This part of the data set asks which of 9 crystals of three elements has a minimum direct gap of 3.31 eV, within 0.09 eV. The minimum direct gap is calculated for one candidate at a time with TM in VASP.

The following table collects the formation energy of the candidates, as found in earlier calculations.

| candidate | structure | formation energy (eV/atom) |
|---|---|---|
| CaSiAs2 | I-42d | -0.600 |
| MgSiAs2 | I-42d | -0.300 |
| HfGeO3 | cubic perovskite | -2.231 |
| ScGa5N6 | P3m1 | -0.692 |
| GaAgTe2 | I-42d | -0.176 |
| CaSnO3 | R-3 | -2.417 |
| Sn2Bi2O7 | Fd-3m | -1.658 |
| MgCuP | P4/nmm | -0.437 |
| ZrGeO3 | cubic perovskite | -2.115 |

Within crystals of three elements, previous results show an opposite trend between the two properties: as the formation energy increases, the minimum direct gap mostly decreases. The next candidate is chosen with this in mind.

1. The search starts with MgCuP, whose minimum direct gap turns out to be 0.66 eV.
2. To bring the result up, the search picks a crystal with a lower formation energy: HfGeO3 (-2.231 eV/atom). It gives 1.84 eV.
3. Too low, so the next choice is CaSnO3, whose formation energy is lower (-2.417 eV/atom). The result is 3.35 eV.

With this result the search is complete. It took three runs in total.